Setting the mean nearest-neighbour distance of Li2Te (antifluorite) by varying the strain along [001] under uniaxial stress

We search for the strain along [001] under uniaxial stress that sets the mean nearest-neighbour distance of Li2Te (antifluorite) to 2.785 Å within 0.001 Å. Each run uses PBEsol in Quantum ESPRESSO. Calculations are available only at -4.5, -3, -1.5 and 0 %.

The initial setting is 0 %. It yields 2.792 Å. The current result is too high. It is known that stretching a crystal usually moves its atoms apart. This points to -3 %, which yields 2.779 Å. A straight line through the last two runs reaches the target near -1.6 %. The nearest available setting is -1.5 %. It gives 2.785 Å. It matches 2.785 Å within the tolerance. The search ends after three runs.